Of 15 crystals that contain scandium, the aim was to identify one with a heat capacity at 300 K of 19.03 J/(K·mol of atoms), to within 0.30 J/(K·mol of atoms). The heat capacity at 300 K was obtained with PET-OMAD-S in UPET 0.3.1, candidate by candidate.

The mean nearest-neighbour distance of each candidate was already known from earlier calculations and is listed below.

```
candidate,structure,mean nearest-neighbour distance (Å)
YScP2O8,I-4m2,1.664
ScCd,CsCl type,3.017
ScRu,CsCl type,2.740
ScAgSn,half-Heusler,2.781
Y3ScSb4,Pm-3m,3.026
ScPO4,I4_1/amd,1.649
ScAl3Ir4,Im-3m,2.632
Sc3InN4,Pm-3m,2.259
ScGaInN3,P3m1,2.202
ScNbO4,P2/c,1.942
ScN,rock salt,2.233
ScAlRh2,P4/mmm,2.663
ScPtSb,half-Heusler,2.733
Y2ScGaN4,R-3m,2.276
ScGaIn2N4,R-3m,2.225
```

Among crystals that contain scandium, earlier results had shown that a larger mean nearest-neighbour distance was mostly accompanied by a higher heat capacity at 300 K. I used this to choose the next candidate.

The search began with Sc3InN4, which gave 19.95 J/(K·mol of atoms).

As the result lay above the target, ScGaInN3 was taken next for its smaller mean nearest-neighbour distance of 2.202 Å, and it gave 20.66 J/(K·mol of atoms).

The result for ScGaInN3 moved away from the target, against the rule of thumb, which showed that the mean nearest-neighbour distance was not all that mattered. The search was continued. Since the result was too high, the next candidate was chosen with a smaller mean nearest-neighbour distance. This was ScNbO4 (1.942 Å), which gave 19.02 J/(K·mol of atoms).

With this result the crystal being looked for had been found, after three runs.